The search covers 12 crystals that contain titanium. The goal is a maximum zone-centre phonon frequency without LO shift of 411 cm⁻¹, within 20 cm⁻¹. Each candidate is calculated in turn with PBEsol in the unnamed code. The mean nearest-neighbour distance of each candidate is known from earlier calculations. The table lists it.

| candidate | mean nearest-neighbour distance (Å) |
|---|---|
| BaTiO3 (P2_1/m) | 1.97 |
| Ti2Pb3O7 (I4/mmm) | 2.12 |
| MgTiN2 (R-3m) | 2.10 |
| TiTa2Si6 (C222) | 2.55 |
| Hf3TiO8 (Immm) | 2.01 |
| Ti5Al4Cu (P4/mmm) | 2.75 |
| Ti4SiC3 (P6_3/mmc) | 2.17 |
| TiNbAl6 (P4/mmm) | 2.70 |
| HfTiC2 (I4_1/amd) | 2.20 |
| TiTaSi2 (R-3m) | 2.52 |
| ZrTiPb2O6 (Fm-3m) | 2.14 |
| TiAl (P4/mmm) | 2.80 |

Earlier results on crystals that contain titanium give a trend. Where the mean nearest-neighbour distance is larger, the maximum zone-centre phonon frequency without LO shift is mostly lower. The choice of candidate follows it.

The search starts with MgTiN2. The result is 680 cm⁻¹.

This is above the target. A candidate with a larger mean nearest-neighbour distance is needed, and TiTaSi2 (2.52 Å) is chosen. It gives 396 cm⁻¹.

This crystal is the one sought. No further candidates need checking.